For TiTa2VC4 (C2/m), I look for the strain along [010] under uniaxial stress at which the uniaxial stress comes to 5.29 GPa, within 0.70 GPa, using PET-MAD-S 1.6 in UPET 0.3.1. Keep in mind that the setup allows -2, -1, +1 and +2 % and nothing else.

The first result, at -2 %, is -7.94 GPa. The value so far is too low. Since more stretching needs more tensile stress, I move to +1 %, which gives 3.45 GPa. The step helps but falls short, so +2 % is next. It gives 6.94 GPa. Although 5.29 GPa falls between the results for the neighbouring settings +1 % and +2 %, neither of them comes within the tolerance, so the search ends without a match. Of the two, +2 % comes closest with 6.94 GPa, and interpolating linearly between them puts the target near +1.5 %.

Here are all of those runs in one table, in the order I made them.

| strain (%) | uniaxial stress (GPa) |
|---|---|
| -2 | -7.94 |
| 1 | 3.45 |
| 2 | 6.94 |